The question is which of 10 crystals that contain rhenium has a formation energy of -1.8503 eV/atom, to within 0.0900 eV/atom. The formation energy is calculated for one candidate at a time with the unnamed plane-wave code at the r2SCAN level. The table below lists the mean nearest-neighbour distance of each candidate, taken from calculations carried out previously.

```
candidate         mean nearest-neighbour distance (Å)
Sr2MgReS6 (I4/m)                                 2.51
Re2C (P6_3/mmc)                                  2.16
Ga2Re (P6_3/mmc)                                 2.49
Re3Ge (Pm-3n)                                    2.52
Th2FeReB8 (Amm2)                                 2.02
AgRe2 (Cmmm)                                     2.70
ReW7 (C2/m)                                      2.73
TaReMoP3 (P-6)                                   2.46
ReMoO6 (P2/m)                                    1.87
ReO3 (P6_322)                                    1.89
```

Earlier results for crystals that contain rhenium show that those with a larger mean nearest-neighbour distance mostly have a higher formation energy, and this guides the choice of candidate.

1. Starting with TaReMoP3, one obtains a formation energy of -0.6583 eV/atom.
2. To lower the result, a candidate with a smaller mean nearest-neighbour distance is needed, and Th2FeReB8 (2.02 Å) is calculated next, giving -0.5487 eV/atom.
3. Contrary to the rule of thumb, Th2FeReB8 has moved away from the target, and so the mean nearest-neighbour distance cannot be the only factor. We carry on with the remaining candidates. The next candidate, ReMoO6, has a smaller mean nearest-neighbour distance, namely 1.87 Å, since the last result was too high. Its value is -1.8567 eV/atom.

The target of -1.8503 eV/atom is matched to within the tolerance, and the search among the crystals stops here.